We look for the share of P replaced by As that brings the volume per atom of LaP (rock salt) to 27.95 Å³ (tolerance 0.09 Å³), using LDA in Quantum ESPRESSO. Runs are possible only at 0, 25, 50, 75 and 100 %.

At 75 %, the first result is 27.49 Å³. That is too low. One run does not show which way to go, so a second run follows at 50 %. It gives 27.06 Å³. That step went in the wrong direction. A run on the opposite side, at 100 %, gives 27.92 Å³. With this result inside the tolerance, the search ends. It takes three runs in all.

All runs described above appear here in the order of their execution.

| share replaced (%) | volume per atom (Å³) |
|---|---|
| 75 | 27.49 |
| 50 | 27.06 |
| 100 | 27.92 |